MnCrO4 (Cmmm): adjusting pressure to reach a target maximum atomic spin moment

The aim is to find the pressure at which MnCrO4 (Cmmm) has a maximum atomic spin moment of 2.354 μB, to within 0.006 μB. The runs use PBEsol in VASP. The settings available for the runs are 0, 5, 10 and 15 GPa, and no others.

Run one is at 0 GPa. It gives 2.403 μB.

The value from the first run, made at the extreme setting, is too high. With only one direction left, we take 5 GPa next. The result is 2.372 μB.

A linear estimate based on the last two runs gives 7.9 GPa. Next is 10 GPa, the closest available setting, with a result of 2.342 μB.

Neither 5 GPa nor 10 GPa gives a result within the tolerance, although the target of 2.354 μB lies between them and they are neighbours. The better of the two is 10 GPa with 2.342 μB. A straight line through both results crosses the target near 8.0 GPa.